## Crystals of space group Imma that contain oxygen: picking one by its lattice parameter a

We search 9 crystals of space group Imma that contain oxygen for a lattice parameter a of 7.118 Å, within 0.070 Å, calculating one candidate at a time with PET-MAD-S 1.6+D3(BJ) in UPET 0.3.1. We start with what we have, the mean atomic mass of every candidate:

| candidate | mean atomic mass (u) |
|---|---|
| LiMoBiO6 | 45.32 |
| MgSnO2 | 43.75 |
| CsWSbO6 | 59.39 |
| LiWSbO6 | 45.39 |
| LaAlO3 | 42.78 |
| LiWAsO6 | 40.19 |
| LiBiTeO6 | 48.83 |
| CsNbWO6 | 56.18 |
| LiWBiO6 | 55.08 |

Here the mean atomic mass helps us. For crystals of space group Imma that contain oxygen, earlier results show that a higher mean atomic mass mostly means a larger lattice parameter a, so we pick candidates accordingly. Our first calculation, for LiWBiO6, gives a lattice parameter a of 7.317 Å. Too high. We move to a lower mean atomic mass and take LiBiTeO6, whose mean atomic mass is 48.83 u. It gives 7.275 Å. Since we're above the target, we try LiWSbO6, with its lower mean atomic mass of 45.39 u. It gives 7.111 Å. This crystal fits 7.118 Å, and the search ends here after three runs.